**The band gap of crystals of space group C2/c and the search for a target value**

For a set of 9 crystals of space group C2/c, the task is to find one with a band gap of 0.47 eV, within 0.10 eV. Candidates are calculated one by one with PBE+D3(BJ) in GPAW 26.7.0. The mean nearest-neighbour distance of each candidate is known from earlier calculations and is listed in the table below.

| candidate | mean nearest-neighbour distance (Å) |
|---|---|
| ZrCl4 | 2.3931 |
| PtSnSe4 | 2.5527 |
| ZnWO4 | 1.8537 |
| PdBr2 | 2.4601 |
| TiCl4 | 2.2576 |
| BiAsN2F2 | 1.8337 |
| SnCl4 | 2.4105 |
| HfCl4 | 2.3860 |
| TaPtSe4 | 2.5115 |

The next candidate was chosen using a trend from earlier results for crystals of space group C2/c: a larger mean nearest-neighbour distance mostly goes with a smaller band gap.

We start with PtSnSe4, which gives a band gap of 0.00 eV. The result is below the target, so we choose a crystal with a smaller mean nearest-neighbour distance, namely PdBr2 (2.4601 Å). It gives 0.48 eV. This crystal meets the target within the tolerance, which ended the search after two runs.